We seek, among 16 crystals that contain antimony, a crystal with a longitudinal speed of sound of 5.762 km/s. A deviation of 0.100 km/s is accepted. Each candidate is calculated separately with HSE06, using the unnamed plane-wave code. Earlier calculations give the volume per atom for every candidate. The following table lists them.

\begin{tabular}{lr}
\hline
candidate & volume per atom (Å³) \\
\hline
BaSrCa2Sb2O (Imm2) & 29.9 \\
ZnSiSbAs (I2\_12\_12\_1) & 24.5 \\
AlB2SbAsP (Cm) & 17.4 \\
Al2B4Sb2AsP3 (Cm) & 17.0 \\
BiSb7 (R3m) & 31.9 \\
Sr2NiCuSb2 (P-6m2) & 25.9 \\
GaIn3Sb2P2 (R3m) & 28.7 \\
Ba2AgSbO6 (I4/m) & 14.5 \\
BaSr3Sb2O (I4mm) & 32.0 \\
NiCuPdSb (Pmmm) & 14.4 \\
MgSiSbAs (I2\_12\_12\_1) & 26.6 \\
BaSrAgSbO6 (I-4) & 13.9 \\
BaCa3Sb2O (I4mm) & 28.5 \\
AlB2SbP2 (P3m1) & 16.7 \\
InSb2BrO4 (P4/mmm) & 15.7 \\
BaSr2CaSb2O (I4mm) & 31.3 \\
\hline
\end{tabular}

Among crystals that contain antimony, a larger volume per atom mostly goes with a lower longitudinal speed of sound. We use this to guide the search.

The first candidate is BaSr3Sb2O. Its longitudinal speed of sound comes out as 3.889 km/s. The result lies below the target. We therefore turn to a crystal with a smaller volume per atom: ZnSiSbAs, at 24.5 Å³. Its value is 4.883 km/s. A linear estimate from the last two results points to a volume per atom near 17.9 Å³. The closest candidate left is AlB2SbAsP, with 17.4 Å³. Its value is 6.897 km/s. This search closes without a result after three runs. Its guiding rule and the values found so far point to a volume per atom above 17.4 Å³ and below 24.5 Å³. No candidate left untried lies in that window. The best approach was 4.883 km/s, for ZnSiSbAs.